We have 11 crystals of four elements. We look for one with a mean nearest-neighbour distance of 2.75 Å, within 0.02 Å. Each candidate is calculated separately with PBEsol, using VASP 6.6.1.

We start from the mean atomic mass, which is known for all candidates:

| candidate | mean atomic mass (u) |
|---|---|
| Ba2NiB6O12 (R-3) | 28 |
| KNa2AlF6 (Fm-3m) | 23 |
| CaCo2AsP (I4mm) | 53 |
| InAgPI (R3m) | 95 |
| GaCo3SnS2 (R-3m) | 61 |
| Zr2HfSiO8 (Pmmm) | 43 |
| HfTiV2Si4 (Pm) | 55 |
| Li2Cr3TeO8 (R-3m) | 30 |
| Ba2ZrTiO6 (Amm2) | 51 |
| TiVCr2C2 (P4mm) | 38 |
| Li2TaNbO6 (Fm-3m) | 38 |

Earlier results for crystals of four elements show that those with a higher mean atomic mass mostly have a larger mean nearest-neighbour distance. We use this to choose the next candidate.

We start with GaCo3SnS2. The result is 2.26 Å. The value falls short of the target. Next is InAgPI, with a higher mean atomic mass, namely 95 u. The calculation gives 2.75 Å. So this is the crystal we wanted. The search took two runs.